To identify which of 11 crystals of space group P4/m that contain oxygen has a lattice parameter a of 5.5020 Å within 0.0100 Å, we compute the lattice parameter a of individual candidates sequentially with MACE-MPA-0+D3(BJ) in MACE.

For every candidate, the mean atomic mass is available beforehand and is summarized in the table.

```
candidate	mean atomic mass (u)
Sr2HfPbO6	65.69
Sr4ZrHf3O12	58.46
Sr2ZrSnO6	48.12
Li2TaPO6	32.18
Sr2ZrHfO6	54.09
Sr2HfTiO6	49.76
Sr4ZrHf2TiO12	51.93
Sr4Zr3HfO12	49.73
Na2TaNbO6	41.58
Sr2ZrTiO6	41.03
Sr2HfSnO6	56.84
```

Among crystals of space group P4/m that contain oxygen, previous calculations indicate that a higher mean atomic mass generally accompanies a larger lattice parameter a, and the selection is made accordingly.

The search starts with Sr2HfTiO6, which gives 5.6199 Å. The value lies above the target. The next candidate, Na2TaNbO6, has a lower mean atomic mass of 41.58 u and gives 5.5085 Å. This crystal is therefore the one sought, and the search ends after two runs.